The question addressed is at which biaxial strain in the (0001) plane the in-plane stress of ZnS (P6_3mc) reaches 1.57 GPa, within 0.20 GPa. This is answered by Stillinger-Weber calculations in LAMMPS. Runs are possible at -1.6, -0.8, +0.8 and +1.6 % and at no other settings.

A first run was made at +0.8 %, giving 0.74 GPa. Because more stretching needs more tensile stress, a value that is too low indicates on which side the next setting should lie. The run is therefore made with +1.6 %. It gives 1.48 GPa. The tolerance is met, so the search is ended here.